For MgScPtSi (P6_3mc), the strain along [1-100] under uniaxial stress is varied until the density of states near the Fermi level comes to 0.306 states/eV per atom within 0.006 states/eV per atom. Method: PBEsol, program: VASP 6.6.1. Runs are possible only at the following settings: -4.5, -3, -1.5 and 0 %.

A first run at 0 % gives 0.294 states/eV per atom.

With the first value too low and the first setting already at the edge of the range, all remaining candidates lie on one side. The run at −3 % followed, giving 0.341 states/eV per atom.

The results at −3 % and 0 % bracket the target. −1.5 %, between them, gives 0.309 states/eV per atom.

The value is within the tolerance, and the search was stopped here, after three runs.

The interpolated setting for 0.306 states/eV per atom is about −1.20 %.

A record of all runs, in chronological order, is given below.

```
strain (%)	DOS within 0.2 eV of the Fermi level (states/eV per atom)
0	0.294
-3	0.341
-1.5	0.309
```